## Searching crystals of space group Cmc2_1 for a target minimum direct gap

Using r2SCAN in the unnamed plane-wave code, we calculate the minimum direct gap of 10 crystals of space group Cmc2_1 one at a time until one lies within 0.100 eV of 1.520 eV.

Earlier calculations give the volume per atom for every candidate. These values are collected in the following table.

```
candidate,volume per atom (Å³)
Zn2PN3,10.4
Mg2SbN3,13.5
Sr2MgSb2,34.3
MgZrTiO5,12.4
MgCd2Se3,28.0
Ge2As2O,21.7
CdHg2SeS2,26.9
TaAlO4,11.9
Sr2YInTe5,34.8
LuTaO4,13.0
```

Within crystals of space group Cmc2_1, earlier results show that the minimum direct gap is mostly smaller when the volume per atom is larger. Candidates are chosen with this in mind. Starting with MgCd2Se3, we get 1.751 eV. Since the value is above the target, the next choice is Sr2MgSb2, whose volume per atom is larger at 34.3 Å³. The result is 1.481 eV. With this result the target of 1.520 eV is met, and the search among the crystals is complete.